Strain along [010] under uniaxial stress and the density of GeC (Cm)

The question addressed here is at which strain along [010] under uniaxial stress the density of GeC (Cm) comes to 5.661 g/cm³ within 0.006 g/cm³. Calculations with PET-OMAD-S in UPET 0.3.1 provide the answer. Runs can be carried out at -1.2, 0, +1.2 and +2.4 %, and at no other setting.

Starting at 0 %, the calculation returns 5.707 g/cm³. The value obtained so far is too high. Since stretching a crystal usually lowers its density, the next run uses +1.2 %, which gives 5.664 g/cm³. This satisfies the tolerance, which concludes the search.